The question is at which biaxial strain in the (001) plane the density of NiCu7 (Fm-3m) reaches 9.499 g/cm³, to within 0.008 g/cm³. Calculations with VASP at the PBEsol level are used to answer it. Calculations are, however, available only at -2.4, -1.6, -0.8 and 0 %, so the answer must be drawn from these settings alone.

The calculation at 0 % returns 9.338 g/cm³. It is known that stretching a crystal usually lowers its density. As the result obtained so far is too low, the search moves accordingly to −1.6 %, where the value is 9.440 g/cm³. A straight line through the last two runs reaches the target at about −2.53 %. The nearest available setting is −2.4 %, which gives 9.495 g/cm³. This falls within the tolerance, and the search concludes after three runs.